**Crystals of space group P6_3/mmc screened by density**

The task is to find, among 13 crystals of space group P6_3/mmc, one with a density of 2.8 g/cm³, within 0.5 g/cm³. Candidates are calculated one after another with BLYP in VASP. The mean atomic mass of each candidate is already known and is listed below.

| candidate | mean atomic mass (u) |
|---|---|
| Al | 27.0 |
| Mg | 24.3 |
| RbNiCl3 | 50.1 |
| Pt | 195.1 |
| Ti | 47.9 |
| Hf | 178.5 |
| Na | 23.0 |
| Li | 6.9 |
| B | 10.8 |
| Sn | 118.7 |
| Fe | 55.8 |
| As | 74.9 |
| Te | 127.6 |

Earlier results for crystals of space group P6_3/mmc show that those with a higher mean atomic mass mostly have a higher density, and we use this to guide the choice. The first candidate is Fe, and its density comes out as 8.7 g/cm³. The value is too high. Li, whose mean atomic mass is lower at 6.9 u, comes next and gives 0.6 g/cm³. A linear estimate from the last two results places the target near a mean atomic mass of 20.2 u. The nearest remaining candidate is Na (23.0 u), which yields 1.0 g/cm³. The result is too low. Going to a higher mean atomic mass leads us to Ti (mean atomic mass 47.9 u), with a result of 4.4 g/cm³. From a straight line through the two most recent results, the target corresponds to a mean atomic mass of about 36.2 u. The closest remaining crystal is Al (27.0 u), with a result of 2.6 g/cm³. This crystal therefore meets the target of 2.8 g/cm³, and the search is complete.